Crystals of space group P-6m2: locating a crystal by its mean nearest-neighbour distance

Which of these 12 crystals of space group P-6m2 reaches a mean nearest-neighbour distance of 2.402 Å, to within 0.030 Å? Candidates were calculated one by one, LDA in CP2K 2026.2.

The mean atomic mass of each candidate is already known:

| candidate | mean atomic mass (u) |
|---|---|
| Al2TeSe | 65.1 |
| LaSbTe4 | 128.5 |
| MoTeSe | 100.8 |
| Cd4P2Se | 84.4 |
| Cd4As2Se | 96.9 |
| Cd4Sb2Se | 110.3 |
| Mo2SbP | 86.2 |
| AlPN2 | 21.5 |
| Ga4Ag | 77.4 |
| InAgBi2 | 160.2 |
| Zr4SeC2S | 62.5 |
| Co2GeP | 55.4 |

For crystals of space group P-6m2, previous results show a trend: higher mean atomic mass, mostly larger mean nearest-neighbour distance. The choice of candidates follows it.

The first run, for Al2TeSe, gives 2.531 Å. The result is too high. Co2GeP, whose mean atomic mass is 55.4 u and so lower, gives 2.280 Å. Linear estimate from the last two points: mean atomic mass about 60.1 u. Nearest candidate left: Zr4SeC2S at 62.5 u. Result: 2.395 Å. That is close enough to 2.402 Å to be within the tolerance, so this crystal is the one sought.